## ZnO (rock salt): finding the thickness of a film with (001) faces that gives a chosen minimum direct gap

I looked for the thickness of a film with (001) faces at which ZnO (rock salt) has a minimum direct gap of 2.246 eV, allowing 0.004 eV either way, and used PBEsol in Quantum ESPRESSO 7.5 for every run. The settings are limited to 4.3, 8.5, 12.8 and 17.1 Å, so any run has to use one of them.

At 8.5 Å, the first run gave 2.255 eV.

The result lies above the target, but one run says nothing about the direction, so I added a run at 17.1 Å. That gave 2.236 eV.

Since the target falls between the runs at 8.5 Å and 17.1 Å, I chose 12.8 Å, between the two. It gave 2.246 eV.

Since this lies within the tolerance, no further runs were needed. The search took three runs in total.